Question: at which biaxial strain in the (001) plane does the density of HfTiS4 (Cmmm) reach 4.658 g/cm³, within 0.020 g/cm³? The answer is obtained from PET-OMAD-S calculations in UPET 0.3.1. Calculations are available only at 0, +1.5, +3 and +4.5 %.

The search begins at 0 % with a result of 4.788 g/cm³. The result is too high. The next setting, +3 %, was taken on the side indicated by the fact that stretching a crystal usually lowers its density. It gave 4.622 g/cm³. The target is bracketed by the runs at 0 % and +3 %. A run at +1.5 %, in between, yields 4.707 g/cm³. Neither +1.5 % nor +3 % gives a result within the tolerance, although the target 4.658 g/cm³ lies between their results and no setting lies between them. The better of the two is +3 %, at 4.622 g/cm³. The linear estimate for the target is about +2.4 %.